Finding the pressure that gives Al2GaN3 (P4/nmm) a set isotopically pure lattice thermal conductivity at 300 K

At which pressure does the isotopically pure lattice thermal conductivity at 300 K of Al2GaN3 (P4/nmm) reach 35.8 W/(m K), within 2.0 W/(m K)? PBEsol calculations in VASP 6.6.1 answer this. You can run the calculation at 0, 5, 10 and 20 GPa, but at no other setting.

A first calculation at 10 GPa yields 30.0 W/(m K).

Too low. With a single point the direction is unknown, so we try 20 GPa, which gives 41.2 W/(m K).

Between the neighbouring settings 10 GPa and 20 GPa the result passes 35.8 W/(m K), yet both miss the tolerance. The nearer is 20 GPa at 41.2 W/(m K), and interpolating between them gives roughly 15.2 GPa.